### Finding the share of S replaced by Te that gives ZrS3 (P2_1/m) a prescribed lattice parameter b

Calculations with r2SCAN+D3(BJ) in VASP 6.6.1 are used to determine the share of S replaced by Te at which the lattice parameter b of ZrS3 (P2_1/m) equals 3.6587 Å, within 0.0100 Å. It is assumed that runs are possible at 0, 33.3, 66.7, 83.3 and 100 % and at no other settings.

The search is begun at 100 %, where 3.9337 Å is found. A result that is too high was obtained at the extreme setting used first. Hence only the settings on the remaining side need be considered. With 83.3 %, the value 3.8950 Å is found. The change was in the right direction but too small. A run at 66.7 %, further along, yields 3.8302 Å. If the last two points are joined by a straight line, the target is met at roughly 23 %. At 33.3 %, the nearest setting that can be used, the result is 3.7026 Å. Since the last step did not go far enough, 0 % is tried next, in the same direction. The result is 3.6324 Å. The target 3.6587 Å lies between the results for the neighbouring settings 0 % and 33.3 %, but neither result falls within the tolerance. The closest is obtained with 0 %, namely 3.6324 Å. A straight line between the two results reaches the target at about 12 %.